# Searching crystals of four elements for a target mean nearest-neighbour distance

Among 11 crystals of four elements, I wanted one with a mean nearest-neighbour distance of 1.8985 Å, to within 0.0300 Å. The mean nearest-neighbour distance was calculated with PET-OMat-S in UPET 0.3.1 for one candidate at a time.

The table below lists the mean atomic mass of each candidate, which was already known.

| candidate | mean atomic mass (u) |
|---|---|
| Cu4BN2Cl (P4/mmm) | 41.06 |
| Hf2V2SiGe (P4mm) | 93.26 |
| Ba3ZrSn2O9 (P4/mmm) | 58.98 |
| Cd4TeSe2S (Amm2) | 95.91 |
| Nb3VWC5 (R3m) | 57.36 |
| Rb2HfCdSe4 (P-6m2) | 97.22 |
| GaCo4AuS8 (F-43m) | 54.21 |
| Ti4MoAs4C (P3m1) | 59.91 |
| Mg2SiGeO6 (R3) | 24.53 |
| V2Co4Si3Ge (Amm2) | 49.45 |
| Ni3Sn2BiSb (Cm) | 106.32 |

I chose the next candidate using a trend from earlier results for crystals of four elements: where the mean atomic mass is higher, the mean nearest-neighbour distance is mostly larger as well. For Hf2V2SiGe, the first one I calculated, the mean nearest-neighbour distance is 2.6163 Å. That is too high, so next is a crystal with a lower mean atomic mass: Mg2SiGeO6, with 24.53 u. It gives 1.8669 Å. That is too low, so next is a crystal with a higher mean atomic mass: V2Co4Si3Ge, with 49.45 u. It gives 2.3159 Å. Too high. I moved to Cu4BN2Cl, whose mean atomic mass is lower at 41.06 u, and got 1.8836 Å. That matches the target of 1.8985 Å within the tolerance, so this crystal is the one, found after four runs.